Which of the 10 crystals of two elements has a transverse speed of sound of 2.15 km/s? A result within 0.10 km/s is accepted, and the transverse speed of sound is obtained for each candidate separately from r2SCAN+rVV10 calculations in VASP.

The search is guided by the mean atomic mass, which is known for each candidate and given in the table below.

```
candidate,structure,mean atomic mass (u)
HfO2,fluorite,70.16
ZrC,rock salt,51.62
SiC,zinc blende,20.05
HgPd3,Cu3Au type,129.96
HfB2,P6/mmm,66.70
InP,zinc blende,72.90
InP,wurtzite,72.90
TaRu3,Cu3Au type,121.04
SnS,NiAs type,75.38
ScPd3,Cu3Au type,91.05
```

Earlier results for crystals of two elements show a tendency for a higher mean atomic mass to go with a lower transverse speed of sound, and this tendency guides the search. For InP (zinc blende), taken first, the transverse speed of sound comes out as 2.67 km/s. The value lies above the target. A candidate with a higher mean atomic mass is therefore needed, and SnS, with 75.38 u, is calculated, giving 2.11 km/s. Since the target of 2.15 km/s is met within the tolerance, this crystal is taken as the answer.